# The density of states near the Fermi level as a criterion for choosing among crystals of space group R-3m

Which of 12 crystals of space group R-3m has a density of states near the Fermi level of 0.261 states/eV per atom, within 0.010 states/eV per atom? The density of states near the Fermi level is calculated for one candidate at a time with HSE06 in the unnamed code. The crystal structures had been relaxed beforehand with a different method, r2SCAN. The mean atomic mass of every candidate is already known. The table lists it.

```
candidate  mean atomic mass (u)
Hf3C2                       112
Sb3Te2                      124
ZrNbC2                       52
Sc2GeTe                      73
RhIr                        148
Sc2GeSe                      60
LuZrN2                       74
Sc2PSe                       50
Sc2GeS                       49
Al4CoIr2                     79
TiNbC2                       41
Ta3C2                       113
```

In earlier results for crystals of space group R-3m, the mean atomic mass and the density of states near the Fermi level mostly rise together, so a higher mean atomic mass points to a higher density of states near the Fermi level. This rule informs the choice.

For Hf3C2, the first candidate, the calculation yields 0.402 states/eV per atom. This is too high, so a crystal with a lower mean atomic mass comes next. It is Al4CoIr2, with a mean atomic mass of 79 u, and it gives 0.422 states/eV per atom. Contrary to the rule of thumb, Al4CoIr2 takes the result further from the target. Other factors besides the mean atomic mass must play a part. We go on. The next candidate, Sc2PSe, has a lower mean atomic mass of 50 u, since the last result was too high. It gives 0.318 states/eV per atom. Too high a result points to a crystal with a lower mean atomic mass. The choice is TiNbC2, with 41 u. It yields 0.263 states/eV per atom. With this result the target is met within the tolerance. This crystal is the answer, and the search took four runs.